The aim here is to find the share of Sr replaced by Pb at which SrLiN (P4_2/mmc) has a lattice parameter c of 7.0054 Å to within 0.0060 Å. We address this with PBE in the unnamed plane-wave code. Runs are available at 0, 25, 50, 75 and 100 % and at no other settings.

The first run, at 50 %, gives 7.0682 Å. This is too high. We needed a second point to see which direction helps and chose 75 %, which gives 7.0058 Å. The result falls within the tolerance, so this setting is the one we keep.